Locating the thickness of a film with (110) faces at which BeTe (zinc blende) attains a prescribed mean nearest-neighbour distance

The question here is at which thickness of a film with (110) faces the mean nearest-neighbour distance of BeTe (zinc blende) reaches 2.396 Å, within 0.001 Å, and calculations with PBEsol in Quantum ESPRESSO 7.5 are used to answer it. Only the settings 6, 7.9, 9.9 and 11.9 Å are open to calculation, which means that the value in question has to be located within this fixed set.

A first calculation at 6 Å yields 2.382 Å. The search began at an end of the available settings, where the result proved too low. With every remaining option on the opposite side, the natural next step was 7.9 Å, and it produced 2.385 Å. The direction was right but the step too small, so the next run is made further on, at 11.9 Å, and gives 2.396 Å. This meets the target 2.396 Å within the tolerance, which concludes the search after three runs.

Taken together, the runs form the sequence set out in the following table.

| thickness (Å) | mean nearest-neighbour distance (Å) |
|---|---|
| 6 | 2.382 |
| 7.9 | 2.385 |
| 11.9 | 2.396 |